Which pressure gives Na2Se (antifluorite) a minimum direct gap of 3.79 eV, within 0.01 eV? Runs with G0W0@PBE in VASP 6.6.1 settle it. All geometries come from an earlier relaxation with PBEsol. The search is limited to 0, 0.5, 1 and 2 GPa, as runs at other settings are not possible.

A run at 0 GPa yields 3.66 eV. Starting at the extreme setting left a value that is too low. Every remaining setting lies on one side. The next run uses 0.5 GPa and gives 3.72 eV. The last two results, joined by a straight line, hit the target at about 1.08 GPa. A run at 1 GPa, the nearest setting, gives 3.79 eV. This meets the target of 3.79 eV within the tolerance, and the search ends after three runs.